Target: a lattice parameter a of 4.9102 Å (within 0.0100 Å) for SnO2 (rutile). The share of O replaced by F is varied and each setting is calculated with PBE in GPAW 26.7.0. Calculations are available only at 0, 6.25, 12.5 and 25 %.

The first run, at 25 %, gives 5.0782 Å.

Because the first run, at the end of the range, gave too high a value, all remaining candidates lie on one side. The next is 12.5 %, with a result of 4.9060 Å.

The result lies within the tolerance, and the search stops here.